Which strain along [111] under uniaxial stress brings the mean nearest-neighbour distance of InP (zinc blende) to 2.548 Å, within 0.001 Å, can be answered with PBE+D3(BJ) calculations in CP2K, and that is what was done here. The choice is restricted to -2, -1, 0, +1 and +2 %, since those are the only settings at which runs can be made.

At 0 %, the first result is 2.558 Å. Because stretching a crystal usually moves its atoms apart, a result that is too high points toward -1 %. Running that setting gives 2.548 Å. This is close enough to the target of 2.548 Å, and the search ends after two runs.